### Selecting a crystal by density from crystals of space group P6/mmm

Among 11 crystals of space group P6/mmm, one with a density of 3.681 g/cm³, within 0.200 g/cm³, was sought by calculating candidates in sequence with the unnamed plane-wave code and PBE.

The candidates and their known mean atomic masses are as follows.

| candidate | mean atomic mass (u) |
|---|---|
| MgBe2Te2O | 52.3 |
| TiB2 | 23.2 |
| Y3NbO | 75.1 |
| MgGa2S5 | 40.5 |
| ScInS3 | 51.2 |
| V | 50.9 |
| AlNi | 42.8 |
| NbMo3Te2 | 106.0 |
| Ti3PtGe | 82.3 |
| CrCd2 | 92.3 |
| Si3C | 24.1 |

Earlier results show a tendency among crystals of space group P6/mmm: a higher mean atomic mass mostly goes with a higher density. This served as a guide for the choice.

A first calculation for NbMo3Te2 gave 8.983 g/cm³.

With the result too high, a lower mean atomic mass was called for, and MgGa2S5 (40.5 u) came next, giving 2.081 g/cm³.

I estimated the required mean atomic mass at about 55.7 u with a straight line through the last two points. MgBe2Te2O, at 52.3 u, was the closest match left and gave 3.562 g/cm³.

Its value matches the target of 3.681 g/cm³ within the tolerance, so this is the crystal I was looking for.